## Target density of ZrTiW2Si4 (Pm) and the biaxial strain in the (001) plane that yields it

For ZrTiW2Si4 (Pm), we vary the biaxial strain in the (001) plane until the density matches 8.384 g/cm³ within 0.010 g/cm³. All runs use PBE in VASP 6.6.1. The available settings are limited to -1.5, -0.75, 0, +0.75 and +1.5 %.

A first run at 0 % gives a value of 8.444 g/cm³. The current value is too high. Since stretching a crystal usually lowers its density, the next run uses +0.75 % and gives 8.381 g/cm³. The result meets the target of 8.384 g/cm³ within the tolerance, so the search stops after two runs. Interpolating between the runs, we estimate that exactly 8.384 g/cm³ is reached at about +0.714 %.